The question is which of 13 crystals of space group F-43m that contain oxygen has a refractive index of 2.08, within 0.03. The refractive index is calculated with PBE in VASP 6.6.1, one candidate at a time.

The table below lists the candidates together with their minimum direct gap, taken from earlier calculations.

```
candidate,minimum direct gap (eV)
CsLiCrO4,2.87
RbSrLaWO6,2.57
KNaNbSbO6,2.27
MgIn4CdO8,1.38
Mg4SiSnO8,3.04
MgZnIn4O8,1.48
CaSO4,4.97
SiCO4,5.78
SrLaTlWO6,2.49
SrTiSnPbO6,2.91
HfSiO4,4.78
MgGa4CdO8,2.16
GeCO4,3.16
```

For crystals of space group F-43m that contain oxygen, earlier calculations indicate that the refractive index is mostly lower where the minimum direct gap is larger. The search made use of this.

1. For MgGa4CdO8, the first crystal calculated, the refractive index is 2.03.
2. Since the value falls short of the target, the next candidate is MgZnIn4O8, whose minimum direct gap is smaller at 1.48 eV. Its result is 2.10.

This crystal is therefore the one that was sought, and the search ended there.